### Biaxial strain in the (0001) plane and the minimum direct gap of Na3LiS4 (P-3m1)

At which biaxial strain in the (0001) plane does the minimum direct gap of Na3LiS4 (P-3m1) reach 1.17 eV, within 0.01 eV? PBE calculations in CP2K answer this. All crystal structures are those relaxed with PBEsol before the present runs. Calculations are available only at -2.4, -1.2, 0, +1.2 and +2.4 %.

The search begins at 0 % with a result of 1.31 eV.

This is too high, and one run does not show which way to go, so a second run is made at -2.4 %. It gives 1.17 eV. The result meets the target of 1.17 eV within the tolerance. The search is complete.